We screened 9 nitrogen interstitials for a defect formation energy of 1.603 eV, within 0.100 eV, by calculating one candidate at a time with PBEsol in Quantum ESPRESSO 7.5.

The following table lists the candidates together with their maximum shift of a host atom, taken from earlier calculations.

| candidate | crystal structure | defect | max. shift of a host atom (Å) |
|---|---|---|---|
| InN | rock salt | N interstitial, cell of 33 atoms | 0.64 |
| Mg3NF3 | Pm-3m | N interstitial, cell of 29 atoms | 0.66 |
| Al5Ni2 | P6_3/mmc | N interstitial, cell of 29 atoms | 0.09 |
| Ni | fcc | N interstitial, cell of 28 atoms | 0.07 |
| PdPtSiGe | Pmn2_1 | N interstitial, cell of 33 atoms | 0.59 |
| Cu | hcp | N interstitial, cell of 37 atoms | 0.12 |
| Nb | bcc | N interstitial, cell of 33 atoms | 0.40 |
| YSc2N3 | P-3m1 | N interstitial, cell of 25 atoms | 0.58 |
| Ag | fcc | N interstitial, cell of 28 atoms | 0.13 |

For nitrogen interstitials, earlier results indicated that the defect formation energy was mostly higher when the maximum shift of a host atom was larger. The choice of candidates followed this trend. The search started with the N interstitial in Ni and obtained 0.685 eV. To raise the result, we selected the N interstitial in Ag, whose maximum shift of a host atom of 0.13 Å was larger, and obtained 3.118 eV. A linear estimate from the last two results indicated a maximum shift of a host atom of about 0.09 Å. The nearest remaining candidate, the N interstitial in Al5Ni2 (0.09 Å), yielded -0.536 eV. A straight line through the last two results placed the target at a maximum shift of a host atom of about 0.11 Å. Of the remaining candidates, the N interstitial in Cu came closest, with 0.12 Å, and gave 1.640 eV. This value fell within the tolerance, so the crystal was accepted and the search was concluded.